The question here is which of 15 crystals that contain tungsten has a formation energy of −1.0535 eV/atom, within 0.0500 eV/atom. The formation energy is calculated with rev-vdW-DF2 in VASP 6.6.1, one candidate at a time.

We already have the mean nearest-neighbour distance of each candidate from earlier calculations. I have listed them here:

\begin{tabular}{lrr}
\hline
candidate & structure & mean nearest-neighbour distance (Å) \\
\hline
W2Te3Se & Imm2 & 2.67 \\
VWMo2Se8 & Pmm2 & 2.52 \\
WMoTe4 & Pmma & 2.73 \\
W4As4IBr3 & Pm & 2.60 \\
WMoSe4 & Pm & 2.54 \\
TaVW2S8 & Imm2 & 2.40 \\
W2TeS3 & Pmn2\_1 & 2.47 \\
TaW3S8 & Pmm2 & 2.42 \\
WAsI & P-6m2 & 2.69 \\
Re3WTe8 & Imm2 & 2.70 \\
WMoTe3S & Pmc2\_1 & 2.57 \\
WSn2Se4S2 & P3m1 & 2.63 \\
W4Te7Se & P3m1 & 2.71 \\
TaWTe2Se2 & P-6m2 & 2.67 \\
WGeSe4 & P2/m & 2.55 \\
\hline
\end{tabular}

Among crystals that contain tungsten, a larger mean nearest-neighbour distance has mostly gone with a higher formation energy in earlier results. That helped decide which candidate to try.

The first candidate was WMoTe3S, with a formation energy of −0.3401 eV/atom.

Since the result is above the target, I moved to a smaller mean nearest-neighbour distance and took TaVW2S8 (2.40 Å), which gave −1.0350 eV/atom.

With −1.0350 eV/atom, TaVW2S8 meets the target of −1.0535 eV/atom. In all, this took two runs.